At what thickness of a film with (010) faces does the density of states near the Fermi level of TaAsP (C2/m) reach 0.25 states/eV per atom, to within 0.02 states/eV per atom? We answer this with r2SCAN calculations in VASP. Since calculations could be done at 5, 6.7, 8.3 and 10 Å only, the question must be answered among these values.

The first run, at 8.3 Å, gives 0.34 states/eV per atom. This is too high, and a single run does not tell us which way to move, so a second run is made at 6.7 Å. It gives 0.35 states/eV per atom. Since the result moved away from the target, we switch to 10 Å on the other side and find 0.25 states/eV per atom. This is within the tolerance, so the search ends here.